### Which of the crystals that contain indium has the wanted width of the top valence band

To find which of 12 crystals that contain indium comes within 0.04 eV of a width of the top valence band of 0.62 eV, I ran PBEsol in the unnamed code for one candidate at a time.

The mean atomic mass of each candidate is already known and is listed below.

```
candidate  structure  mean atomic mass (u)
Zn3InGaO6        R3m                  43.3
In2S3       corundum                  65.2
Cs2NaInH6      Fm-3m                  41.0
In2HgTe4         I-4                 134.4
TlInTe2       I4/mcm                 143.6
In2Ge2O7        C2/m                  44.3
In2O3       corundum                  55.5
Zn3In2O6         R3m                  47.4
InP            Pm-3n                  72.9
CdIn2Se4       P-42m                  94.0
InP         wurtzite                  72.9
InGaZnO4         R3m                  44.8
```

The choice of candidates rests on earlier results for crystals that contain indium: those with a higher mean atomic mass mostly have a larger width of the top valence band.

First candidate: InP (wurtzite), giving 2.41 eV. Above the target. Cs2NaInH6 has a lower mean atomic mass, 41.0 u, and gives 0.57 eV. A linear estimate through the last two results puts the mean atomic mass at about 41.9 u. The nearest remaining crystal, Zn3InGaO6 at 43.3 u, gives 0.62 eV. This crystal is the one being sought, so the search ends after three runs.